## A search among crystals of four elements for a given formation energy

One of 12 crystals of four elements with a formation energy of -0.801 eV/atom, within a tolerance of 0.100 eV/atom, is sought. The candidates are calculated in turn with PBE, using VASP.

Earlier calculations provide the mean nearest-neighbour distance for every candidate. These values are collected in the following table.

| candidate | structure | mean nearest-neighbour distance (Å) |
|---|---|---|
| Zr6TiGeO16 | C2 | 1.9734 |
| YScTa2O8 | I-4 | 1.9619 |
| Al3GaIn2N6 | P31c | 1.9535 |
| InAuPtSn | P3m1 | 2.7650 |
| CdCu2SiO4 | P-3m1 | 1.9126 |
| Tl2CdSnTe4 | I-42m | 3.0340 |
| YAl2InO6 | R32 | 1.9645 |
| AlGa5PN5 | Cm | 1.9894 |
| CaGa2Si2O8 | P-3c1 | 1.7202 |
| V2PtP2Br2 | C2/m | 2.4115 |
| TiPd2PtGe2 | P2/m | 2.6475 |
| Al2Ga3In3P8 | P3m1 | 2.4260 |

In earlier results for crystals of four elements, the formation energy mostly rises with the mean nearest-neighbour distance, a larger mean nearest-neighbour distance going with a higher formation energy. This trend guides the selection.

For the first candidate, Tl2CdSnTe4, the calculation gives -0.308 eV/atom.

This result is too high, so a crystal with a smaller mean nearest-neighbour distance is taken next: TiPd2PtGe2, with a mean nearest-neighbour distance of 2.6475 Å. It gives -0.438 eV/atom.

To lower the result, a crystal with a smaller mean nearest-neighbour distance is required, and Al2Ga3In3P8, with 2.4260 Å, is selected. It gives -0.363 eV/atom.

The result obtained for Al2Ga3In3P8 does not follow the expected trend and moves away from the target. Hence the mean nearest-neighbour distance is not all that counts, and additional candidates are calculated. Since the value exceeds the target, a candidate with a smaller mean nearest-neighbour distance is chosen, namely V2PtP2Br2 (2.4115 Å). The calculation yields -0.608 eV/atom.

Since the value exceeds the target, a candidate with a smaller mean nearest-neighbour distance is chosen, namely AlGa5PN5 (1.9894 Å). The calculation yields -0.441 eV/atom.

The calculation for AlGa5PN5 leads away from the target, contrary to the rule of thumb. Other factors besides the mean nearest-neighbour distance must be involved, and the search is resumed. A crystal with a smaller mean nearest-neighbour distance is needed because the last value is too high. The choice falls on CdCu2SiO4 (mean nearest-neighbour distance 1.9126 Å), which gives -0.818 eV/atom.

The target of -0.801 eV/atom is met within the tolerance, and the search among the crystals ends here.